Goal: a formation energy of -0.59 eV/atom (within 0.01 eV/atom) for HfGaCo (P-62m), to be reached by adjusting the share of Co replaced by Zn. All runs used PBEsol in GPAW. Runs were possible only at 0, 33.3, 66.7 and 100 %.

A first calculation at 100 % gave -0.32 eV/atom.

The first run had used a setting at one end of the range, and its result was too high. Only settings on one side were left, so 66.7 % came next. It gave -0.41 eV/atom.

A linear estimate placed the target at about 0 %. The run was made at 0 % instead, as the nearest possible setting, and gave -0.59 eV/atom.

The search ended here, since the result was inside the tolerance. Total: three runs.